We search 10 crystals that contain indium for a band gap of 1.368 eV, allowing 0.060 eV either way. One candidate at a time, the band gap is calculated with LDA in VASP. The atomic positions and cell shapes were relaxed in advance, using PBEsol.

For every candidate, the mean atomic mass is known in advance and listed below.

| candidate | structure | mean atomic mass (u) |
|---|---|---|
| ScInO3 | R3c | 41.6 |
| InCuSe2 | I-42d | 84.1 |
| ScGaInN3 | P3m1 | 45.3 |
| In2CO | P-6m2 | 64.4 |
| In2BiSbTe4 | C2/m | 133.8 |
| GaInTe5 | I-4 | 117.5 |
| Ca2In2O5 | Ima2 | 43.3 |
| Nb3InN4 | Pm-3m | 56.2 |
| ZrInAgTe3 | P2_1/m | 116.1 |
| AlGaInP3 | C222 | 50.7 |

Among crystals that contain indium, a higher mean atomic mass usually goes with a smaller band gap, according to earlier results. This helps us decide which candidate to try next.

1. Our first calculation is for ZrInAgTe3, with a result of 0.000 eV.
2. The result is below the target. We therefore move to a lower mean atomic mass and try In2CO (64.4 u), which gives 0.000 eV.
3. That is too low, so next we take a crystal with a lower mean atomic mass: ScInO3, whose mean atomic mass is 41.6 u. It gives 2.809 eV.
4. Drawing a straight line through the last two results, we expect the target near a mean atomic mass of 53.3 u. The closest remaining candidate is AlGaInP3, at 50.7 u, which gives 1.360 eV.

So this crystal is the one we were searching for, and we can stop here.